**Searching crystals that contain silver for a target density**

Among 13 crystals that contain silver, we search for one with a density of 8.776 g/cm³ within 0.300 g/cm³. Candidates are computed one by one using revPBE in SIESTA. Each candidate's mean atomic mass, available beforehand, is tabulated below.

```
candidate          mean atomic mass (u)
SrAg4Bi2 (R-3m)                  133.87
TiAg (P4/nmm)                     77.87
SrAg4As2 (R-3m)                   95.56
InAg2 (P6_3/mmc)                 110.19
CsAgF2 (R-3m)                     69.69
Cu3AgCl4 (P-43m)                  55.04
LiAg3 (P6_3/mmc)                  82.64
AgPt (R-3m)                      151.48
Sc2TiAgN4 (P-6m2)                 37.71
AlNiAgPt (F-43m)                  97.16
Ag2PbO2 (C2/c)                    90.99
CuAgCl2 (P-4m2)                   60.58
GaCuAg5Sn (Pmm2)                  98.92
```

For crystals that contain silver, earlier results show that a higher mean atomic mass mostly goes with a higher density. This trend guides the choice of the next candidate.

Starting with Sc2TiAgN4 yields 4.639 g/cm³. Next is LiAg3, whose mean atomic mass of 82.64 u is higher. Its result is 7.847 g/cm³. The linear estimate for mean atomic mass is about 95.65 u. Of the remaining candidates, SrAg4As2 (95.56 u) is nearest and returns 7.079 g/cm³. Against expectation, SrAg4As2 moves the result away from the target, so more than mean atomic mass is at work. The search proceeds. A higher mean atomic mass is needed, and InAg2 (110.19 u) is calculated next, returning 8.843 g/cm³. Since this agrees with the target of 8.776 g/cm³, the search ends with this crystal.